Among 11 crystals of space group R3m, one with a mean nearest-neighbour distance of 2.5172 Å to within 0.0400 Å is sought. Each candidate in turn is calculated with PBE in GPAW 26.7.0.

The mean atomic mass of each candidate is already known and is listed below.

\begin{tabular}{lr}
\hline
candidate & mean atomic mass (u) \\
\hline
NbVCN & 42.47 \\
RbAgIBr & 100.04 \\
KAgIBr & 88.44 \\
AlGa3SbAs3 & 72.83 \\
NbMoCN & 53.72 \\
ZnCdTe2 & 108.25 \\
Sc2CS & 33.50 \\
NbSi3Ge3C & 50.88 \\
NaAgIBr & 84.42 \\
Si3Ge3SnC & 54.11 \\
CrNiTe2 & 91.47 \\
\hline
\end{tabular}

Since earlier results for crystals of space group R3m mostly pair a higher mean atomic mass with a larger mean nearest-neighbour distance, the candidates are chosen accordingly.

1. For NbSi3Ge3C, the first candidate, the calculated mean nearest-neighbour distance is 2.1305 Å.
2. This is too low, so a crystal with a higher mean atomic mass comes next: AlGa3SbAs3, with a mean atomic mass of 72.83 u. It gives 2.5256 Å.

This crystal meets the target, and the search ends after two runs.